For Si7Ge3 (Cm), I searched for the strain along [010] under uniaxial stress that gives a minimum direct gap of 0.595 eV, within 0.010 eV. The runs used PBE in VASP. The settings available to me are -2.4, -1.6, -0.8 and 0 %, and nothing in between.

I started at 0 %. That gives 0.750 eV. Since the first run already used a setting at the end of the range, there was nowhere to go but back. Its value had been too high. I moved to -0.8 %. That run gives 0.694 eV. A straight line through the last two runs reaches the target at about -2.21 %. The nearest available setting is -2.4 %, which gives 0.498 eV. A linear estimate through the last two runs points to about -1.61 %. -1.6 % is the nearest setting available, and it gives 0.600 eV. This one is within the tolerance. The search is finished.